### Finding a crystal with a set formation energy among crystals of space group I4/mmm

The question in this part is which of 13 crystals of space group I4/mmm has a formation energy of −3.024 eV/atom, within 0.060 eV/atom, where the formation energy is calculated for one candidate at a time with SevenNet-l3i5 in SevenNet.

For each candidate, the mean atomic mass is already known, as shown in the table below.

```
candidate,mean atomic mass (u)
Mg3Zn2S5,36
CaFe2As2,60
Ni4Ru5,82
Al4CoNi2Pt,60
In4Ag,113
Bi2TeO2,116
FeNi2,58
YAg2P2,73
Ca3Zr2O7,35
CaAg2P2,64
RhIr3,170
Sr5Ca3,70
Y2ScAlN4,38
```

The choice of candidates was guided by earlier results for crystals of space group I4/mmm, which show that those with a higher mean atomic mass mostly have a higher formation energy as well. I started with In4Ag, and its formation energy comes out as −0.006 eV/atom. Since the result is too high, I chose a crystal with a lower mean atomic mass next, namely Mg3Zn2S5 (36 u), and it gives −1.049 eV/atom. This is too high, so the next candidate should have a lower mean atomic mass: Ca3Zr2O7, with a mean atomic mass of 35 u, which gives −3.040 eV/atom. As this falls within the allowed deviation from −3.024 eV/atom, this crystal is the one that was sought, and the search stopped here.